The aim was to find the share of Sn replaced by Hf at which the gap between filled and empty levels of SnSe2 (CdI2 type) came to 1.457 eV, within 0.020 eV. The runs used TASK in VASP 6.6.1. The calculations started from structures that had already been relaxed with HSE06+D3. Only a fixed set of settings was available for the simulations: 0, 5.56, 11.11 and 16.67 %.

At 16.67 %, the starting point, the result was 1.049 eV. An extreme setting opened the search and produced a value below the target. The next step therefore went the only way left, to 11.11 %, where the result was 1.338 eV. The result moved toward the target without reaching it, so the search continued to 5.56 %, which gave 1.368 eV. That step went the right way but not far enough, so the next run was at 0 %, further on. It gave 1.458 eV. That settled it. The result lay within the tolerance, and four runs had been enough.

The following table gathers the runs described so far, from first to last.

```
share replaced (%)	gap between filled and empty levels (eV)
16.67	1.049
11.11	1.338
5.56	1.368
0	1.458
```